### Search over biaxial strain in the (0001) plane for a chosen mean nearest-neighbour distance of ZrHfC2 (R-3m)

The mean nearest-neighbour distance of ZrHfC2 (R-3m) depends on the biaxial strain in the (0001) plane. The aim is a value of 2.3098 Å, within 0.0008 Å. The runs use PBEsol in VASP 6.6.1. Calculations are available only at -1.5, -1, -0.5 and 0 %.

Run 1 is at 0 % and gives 2.3153 Å. A result that is too high calls for a change of setting. The change is chosen because stretching a crystal usually moves its atoms apart. −1 % is taken next. It yields 2.3044 Å.

A straight line through the last two runs reaches the target at about −0.50 %. The nearest available setting is −0.5 %. It gives 2.3098 Å. This value is close enough to the target. The search is complete.